We used FLEUR MaX-R8.1 with PBE to work out which thickness of a film with (10-10) faces gave PtTe2 (CdI2 type) a surface energy of 0.51 J/m², allowing 0.01 J/m² either way. Only the settings 3.5, 7, 10.5 and 14 Å are admissible for the calculations.

We started at 10.5 Å and got 0.49 J/m². The value so far was too low. One point could not tell us the direction, so a second run at 3.5 Å was needed, and it gave 0.24 J/m². We had gone in the wrong direction, so we turned around and ran at 14 Å, which gave 0.51 J/m². So we had hit the target within the tolerance and stopped.